# Searching among crystals of four elements for a crystal with a chosen minimum direct gap

Which of 16 crystals of four elements has a minimum direct gap of 1.57 eV, to within 0.08 eV? The minimum direct gap is calculated for one candidate after another with mBEEF in VASP 6.6.1.

Listed here is formation energy for the candidates, as found in earlier calculations.

| candidate | structure | formation energy (eV/atom) |
|---|---|---|
| Al2CuAgTe4 | I-4 | -0.4635 |
| TaNbGa2O8 | P2 | -2.6036 |
| Al2GaSbP2 | Imm2 | -0.4767 |
| YScIn2N4 | R3m | -0.8806 |
| Cd2SiSnP4 | I-4 | -0.1914 |
| BaSrPb2O6 | Imm2 | -1.9167 |
| ZnAlPS | R3m | -0.8424 |
| LaYSc2O6 | P4/mmm | -3.4842 |
| ScAlIn2N4 | R3m | -0.6657 |
| BeAg2GeS4 | I-4 | -0.5100 |
| GaAuSnS4 | I-4 | -0.4023 |
| Al4CN2O | I-42m | -1.5378 |
| LaYIn2O6 | P4/mmm | -2.3124 |
| YScIn2N4 | P2/m | -0.8763 |
| MgCu2SiS4 | I-42m | -0.8063 |
| Be2GeSnAs4 | I-4 | -0.2552 |

Guiding the choice is a rule from earlier results for crystals of four elements: as formation energy rises, minimum direct gap mostly falls. For the first candidate, GaAuSnS4, the minimum direct gap comes out at 1.25 eV. Too low. Next is MgCu2SiS4, whose formation energy of -0.8063 eV/atom is lower, with a result of 2.36 eV. Joining the last two results by a straight line gives a formation energy of about -0.5188 eV/atom. BeAg2GeS4, with -0.5100 eV/atom, is nearest among those left and yields 2.11 eV. Since the result is too high, Al2CuAgTe4 is chosen next for its higher formation energy of -0.4635 eV/atom, and it gives 1.61 eV. Being within the tolerance, this crystal concludes the search.